Searching crystals that contain niobium for a target volume per atom

The aim is to find, among 9 crystals that contain niobium, one whose volume per atom is 21.550 Å³ to within 0.400 Å³. Each candidate is calculated in turn with PET-OMat-S, using UPET.

Below is the mean atomic mass for all candidates, known before the search starts.

```
candidate,structure,mean atomic mass (u)
NbAl,P4/mmm,59.94
NbCrO4,I-4m2,34.82
NbSbTe5,Pm,121.81
NbAl3Pt2,Pmc2_1,94.00
Ti2Nb3Ge3,P6_3/mcm,74.04
Ti4NbN5,I4/m,35.44
Zr2Hf2NbC3N2,Imm2,69.64
Nb3Sb2,R-3m,104.45
Nb3CrN4,R-3m,48.34
```

Among crystals that contain niobium, a higher mean atomic mass has mostly gone with a larger volume per atom in earlier results. We use that to guide the choice.

The first candidate is NbAl, and its volume per atom comes out as 16.990 Å³. Too low a value calls for a higher mean atomic mass. The candidate Zr2Hf2NbC3N2, with 69.64 u, is calculated next and gives 12.176 Å³. With Zr2Hf2NbC3N2, the result went the wrong way despite the rule of thumb. The mean atomic mass is not the whole story, but we continue. To bring the result up, I went to NbAl3Pt2, which has a higher mean atomic mass (94.00 u). Its result was 15.717 Å³. Below the target. Nb3Sb2 has a higher mean atomic mass, 104.45 u, and gives 21.605 Å³. With that, the crystal we were after is found, after four runs.